Here we look for a crystal with a change in volume per atom of 0.697 %, within 0.100 %, among 12 point defects in crystals that contain carbon. One candidate at a time is calculated with PET-OMat-S using UPET.

Since the distance to the site's neighbours of each candidate was calculated earlier, we can list it right away:

```
candidate  crystal structure                      defect  mean distance to neighbours (Å)
Ta2Nb4C3                  Cm  Zr-doped, cell of 27 atoms                            2.259
Hf2CS                   R-3m   P-doped, cell of 28 atoms                            2.644
Nb2C               CdI2 type  Bi-doped, cell of 27 atoms                            2.563
Hf2TiCN2                P3m1                      25% Zr                            2.306
TiC                 P6_3/mmc   N-doped, cell of 32 atoms                            2.102
TaCrAlC                P-3m1                      25% Ti                            2.089
Ta4CN                  P-3m1  Mo-doped, cell of 24 atoms                            2.162
Ta2NbC3                 Immm   S-doped, cell of 30 atoms                            2.482
Si2Ge9C                 P3m1   P-doped, cell of 36 atoms                            2.416
ZrC                rock salt   Y-doped, cell of 32 atoms                            2.426
ZrSiC2                  P3m1  As-doped, cell of 36 atoms                            2.457
Ti3AlC2             P6_3/mmc                       25% B                            2.208
```

Since earlier results for point defects in crystals that contain carbon show that a larger distance to the site's neighbours mostly comes with a larger change in volume per atom, the distance to the site's neighbours gives us a hint about where to look.

First on the list is Mo-doped Ta4CN, which gives a change in volume per atom of -0.548 %. Because the result is too low, we choose Hf2TiCN2 with 25% Zr, whose distance to the site's neighbours of 2.306 Å is larger. Its result is 0.709 %. That value is close enough to the target of 0.697 %, and this crystal is the one the search was after. It took two runs.